### The transverse speed of sound of crystals of space group I4/mmm: a targeted search

Which of 11 crystals of space group I4/mmm has a transverse speed of sound of 3.62 km/s, within 0.10 km/s? The candidates are calculated one by one with PBEsol in the unnamed plane-wave code. For each candidate, the mean nearest-neighbour distance has been obtained in earlier calculations. These values are as follows.

```
candidate     mean nearest-neighbour distance (Å)
NiAgRh2                                     2.648
Al4Co2AgRu                                  2.477
LuAu2                                       2.928
Mn2Al                                       2.393
CsRbK2Nb4O12                                2.176
Co2NiPt5                                    2.668
Sc2Ga4FeGe2                                 2.537
ZrHf3N4                                     2.246
FeSiGe                                      2.364
Hf2TaC3                                     2.243
TaNb7                                       2.826
```

In earlier results for crystals of space group I4/mmm, the mean nearest-neighbour distance and the transverse speed of sound mostly move in opposite directions: a larger mean nearest-neighbour distance goes with a lower transverse speed of sound. This is used to select candidates.

1. The first crystal calculated is Hf2TaC3, with the result 4.01 km/s.
2. The result lies above the target. Moving to a larger mean nearest-neighbour distance, the next candidate is FeSiGe, at 2.364 Å, and it gives 4.05 km/s.
3. Against the rule of thumb, FeSiGe lies further from the target than the previous candidate. The mean nearest-neighbour distance alone therefore does not determine the result, and the search proceeds. As the value exceeds the target, the next candidate is chosen with a larger mean nearest-neighbour distance. This is Al4Co2AgRu (2.477 Å), which yields 3.66 km/s.

This identifies the crystal sought, after three runs.